For RhTe2 (CdI2 type), the question is at which biaxial strain in the (0001) plane the volume per atom reaches 24.503 Å³, within 0.030 Å³. Calculations with PET-MAD-S 1.6 in UPET answer it one run at a time. It helps to keep in mind that the calculations cover just -1.2, 0, +1.2 and +2.4 %, and nothing beyond these settings.

At +1.2 %, the starting point, the result is 24.949 Å³. The value so far is too high. Since stretching a crystal usually gives it more volume, the next setting to try is -1.2 %, on the side this points to. It gives 24.515 Å³. That result lies within the tolerance, and the search ends here, after two runs.